# Which of the crystals that contain zinc has the wanted minimum direct gap

The question is this. Which of 13 crystals that contain zinc has a minimum direct gap of 1.1 eV, within 0.1 eV? The minimum direct gap is calculated for one candidate at a time, with PBE in SIESTA 5.4.2. The structures used here come from an earlier relaxation with PBEsol.

Each candidate is listed with its mean atomic mass, which is known beforehand.

```
candidate          mean atomic mass (u)
Mg2Zn3CdO6 (Cm)                      38
Mg2Zn3O5 (Imm2)                      32
MgZnCd2O4 (P3m1)                     47
Zn5TeSe2S2 (R3m)                     68
MgZnAl3GaO8 (R3m)                    26
NbZn2BiN4 (Pm)                       61
Sc2Zn2CdO6 (R3m)                     39
MgSc4ZnO8 (F-43m)                    28
Mg3Zn2O5 (R-3m)                      28
ZnSiO3 (Imm2)                        28
MgZn2CdO4 (P3m1)                     41
MgZnIn4O8 (F-43m)                    48
Nb2ZnCdO7 (Imma)                     43
```

Earlier results for crystals that contain zinc show a pattern. Those with a higher mean atomic mass mostly have a smaller minimum direct gap. This guides the choice of candidates. A first calculation, for Zn5TeSe2S2, gives a minimum direct gap of 0.6 eV. The result lies below the target. We therefore turn to a crystal with a lower mean atomic mass: NbZn2BiN4, at 61 u. Its value is 1.1 eV. The result matches the target of 1.1 eV. This crystal is the one sought.